Choosing the pressure that gives TiTaAl3Co3 (Pmm2) a wanted density

Using MACE-MPA-0 in MACE 0.3.16, we look for the pressure that brings the density of TiTaAl3Co3 (Pmm2) to 7.56 g/cm³, within 0.01 g/cm³. What we have to work with is a fixed set of settings, namely 0, 1.5, 3 and 4.5 GPa.

Beginning at 0 GPa, the result is 7.43 g/cm³.

The value so far is too low, and since pressure raises the density, the next setting to try is 3 GPa, which gives 7.56 g/cm³.

This lands close enough to 7.56 g/cm³, so we are done after two runs.